Runs with PBEsol in the unnamed code are used to find the biaxial strain in the (001) plane at which LaH2 (fluorite) has a product of resistivity and mean free path of 16.72 ×10⁻¹⁶ Ω m², to within 0.01 ×10⁻¹⁶ Ω m². Calculations are available only at the following settings: -1.5, -1, -0.5 and 0 %.

The first setting tried is 0 %, and the value there is 16.77 ×10⁻¹⁶ Ω m².

With the first value too high at an end of the available range, all remaining settings lie on one side of it. Next comes -1 %, at which the result is 16.64 ×10⁻¹⁶ Ω m².

A linear estimate from the last two runs puts the target at about -0.38 %. The closest setting available is -0.5 %, and it gives 16.72 ×10⁻¹⁶ Ω m².

This is within the tolerance, and the search ends after three runs.